### Finding the strain along [11-20] under uniaxial stress that gives TiNiSi4 (R-3m) a chosen uniaxial stress

This search looks for the strain along [11-20] under uniaxial stress at which the uniaxial stress of TiNiSi4 (R-3m) equals 1.42 GPa, to within 0.20 GPa. All runs are done with PBEsol in the unnamed code. Runs can only be done at -1, -0.5, +0.5 and +1 %.

The first run, at -0.5 %, gives -0.78 GPa. The current result is too low, and more stretching needs more tensile stress. The search therefore continues with +1 %, which gives 1.55 GPa.

That lies within the tolerance around the target of 1.42 GPa. The search stops here. If one interpolates between the runs, exactly 1.42 GPa falls at about +0.916 %.